At which strain along [1-100] under uniaxial stress does the minimum optical phonon frequency of TaN (WC type) reach 414.30 cm⁻¹, within 0.50 cm⁻¹? This is answered with MACE-MPA-0 calculations in MACE 0.3.16. Calculations can be carried out only at the following settings: 0, +0.8, +1.6 and +2.4 %.

The search starts at 0 %, which gives 420.69 cm⁻¹.
With the first run at the end of the available range and its result too high, all remaining candidates lie on one side. +0.8 % is tried next and gives 417.84 cm⁻¹.
From a linear estimate through the last two runs, the target lies near +1.79 %. The run at +1.6 %, the closest available, gives 414.60 cm⁻¹.
That result lies within the tolerance, so the search stops here after three runs.